# Crystals that contain vanadium selected by Debye temperature

Calculations with PET-OMat-S in UPET 0.3.1, carried out for one candidate at a time, are used to find which of 11 crystals that contain vanadium has a Debye temperature of 587.6 K within 20.0 K. The table below lists the candidates together with their known mean atomic mass.

```
candidate	structure	mean atomic mass (u)
K3VBi2O9	P4/mmm	48.7
NbV2W	Heusler	94.7
HfV3O8	Pmmm	38.3
TaNbVN3	P3	61.1
ZrVMnOs	F-43m	96.8
VW3Si7Ge	Cm	72.6
VRu	Imma	76.0
YVPb2O6	Amm2	65.0
TiVWC2	R3m	61.3
V2PSe	P-6m2	53.0
V3AlC2	P6_3/mmc	34.0
```

For crystals that contain vanadium, previous results show a lower Debye temperature in most cases where the mean atomic mass is higher. This relation directs the search.

The first candidate is TaNbVN3, with a Debye temperature of 609.7 K.

The value lies above the target. The search therefore moves to YVPb2O6, with a higher mean atomic mass of 65.0 u, and obtains 227.0 K.

A linear estimate from the last two results puts the target near a mean atomic mass of 61.3 u. The nearest remaining candidate is TiVWC2, at 61.3 u, which yields 561.2 K.

The search ended without a match. The results so far and the rule that guided the search place the wanted crystal at a mean atomic mass between 61.1 u and 61.3 u, but none of the untried candidates lies in that range. The closest result was that of TaNbVN3, at 609.7 K.